**Selection among crystals of two elements by maximum zone-centre phonon frequency without LO shift**

The search covers 12 crystals of two elements. Target: a maximum zone-centre phonon frequency without LO shift of 690 cm⁻¹, tolerance 20 cm⁻¹. Each candidate is calculated separately with MACE-MPA-0 in MACE. For each candidate, mean nearest-neighbour distance is already available from earlier calculations:

```
candidate,mean nearest-neighbour distance (Å)
Ni3Pd (Imm2),2.531
Fe3Au (Cu3Au type),2.674
TiAu4 (I4/m),2.841
OsSi (CsCl type),2.555
FePt3 (Cu3Au type),2.765
TiMo3 (Pm-3n),2.586
ReO3 (ReO3 type),1.895
NiRu (R-3m),2.590
TiIr (Pmma),2.631
HfTa (P4/mmm),2.941
FePt (CsCl type),2.660
WO3 (Cmcm),1.880
```

Among crystals of two elements, mean nearest-neighbour distance and maximum zone-centre phonon frequency without LO shift mostly move in opposite directions in earlier results: a larger mean nearest-neighbour distance goes with a lower maximum zone-centre phonon frequency without LO shift. The search uses this. FePt3 is calculated first. Its maximum zone-centre phonon frequency without LO shift is 184 cm⁻¹. The last value is too low. Moving to a smaller mean nearest-neighbour distance, the next candidate is WO3, with 1.880 Å. It gives 866 cm⁻¹. The result is above the target, so the next candidate has a larger mean nearest-neighbour distance: ReO3, at 1.895 Å. It gives 697 cm⁻¹. This is the crystal sought, and the search ends.